### Biaxial strain in the (010) plane as a control on the density of Nb2B2SO7 (Cm)

For Nb2B2SO7 (Cm), the goal is a density of 5.02 g/cm³ within 0.01 g/cm³, and the biaxial strain in the (010) plane that gives it is sought through PBEsol calculations in VASP 6.6.1. The available settings were limited to -3, -2, -1 and 0 %.

The first run, at 0 %, gives 4.86 g/cm³.

So far the result is too low, and because stretching a crystal usually lowers its density, the search moves to -2 %. There the calculation gives 5.03 g/cm³.

With this value inside the tolerance, the search stops after two runs.